Search among films with (110) faces that contain sulfur for a target ionisation energy

Among 8 films with (110) faces that contain sulfur, a crystal is sought whose ionisation energy is 6.1 eV, within 0.1 eV. Each candidate is calculated in turn with LDA, using CP2K 2026.2.

Earlier calculations give the band gap of each candidate, listed below.

```
candidate,crystal structure,film,band gap (eV)
PbS(110),rock salt,12.5 Å,0.84
Cd2SeS(110),P4/mmm,5.5 Å,0.50
TiSnS4(110),Imma,5.0 Å,0.63
Ga2Cu2Te3S(110),–,"8 Å, S at the surface",0.97
Ti3Sn3Se2S10(110),–,"8 Å, Se at the surface",0.51
Pb5SeS4(110),I4/mmm,5.9 Å,1.21
PbSnS2(110),P4/mmm,5.9 Å,1.33
LaSO(110),Cmce,10.9 Å,1.62
```

Previous calculations on films with (110) faces that contain sulfur show a tendency for the ionisation energy to be lower when the band gap is larger, and this informs the selection.

1. First, PbSnS2(110) is calculated, giving 4.6 eV.
2. The value lies below the target. The next candidate has a smaller band gap: Ti3Sn3Se2S10(110), at 0.51 eV, which gives 6.2 eV.

This matches the target of 6.1 eV within the tolerance, so the search is complete.